**Finding the share of Pb replaced by Sn that sets the mean nearest-neighbour distance of PbTe (rock salt)**

The task is to find the share of Pb replaced by Sn at which PbTe (rock salt) has a mean nearest-neighbour distance of 3.230 Å, within 0.004 Å. Each trial is an r2SCAN calculation in the unnamed plane-wave code. The settings at which a run can be made are 0, 25, 50, 75 and 100 %, and none besides.

A first calculation at 0 % yields 3.267 Å. The opening run, at an extreme setting, gave too high a value. That leaves settings on a single side. Next is 25 %, with a result of 3.248 Å. From a linear estimate, about 49 % should hit the target. The closest available setting is 50 %, and its result is 3.228 Å. This lies within the tolerance, so we are finished after three runs.